At which share of Si replaced by Ge does the density of Si2Sn (Cm) come to 4.21 g/cm³, to within 0.08 g/cm³? We answer this question with PBEsol calculations in GPAW 26.7.0. The search is restricted to the settings at which runs can be performed, namely 0, 12.5, 62.5, 75 and 100 %.

We begin at 75 %, which yields 5.14 g/cm³. The result lies above the target. To learn in which direction to move, we make a second run at 100 % and obtain 5.48 g/cm³. Since the last step went the wrong way, we reverse direction and try 62.5 %. This gives 4.96 g/cm³. A straight line through the last two runs reaches the target at about 8 %. The nearest available setting is 12.5 %, which gives 4.18 g/cm³. This lies within the tolerance of the target, and the search ends here after four runs.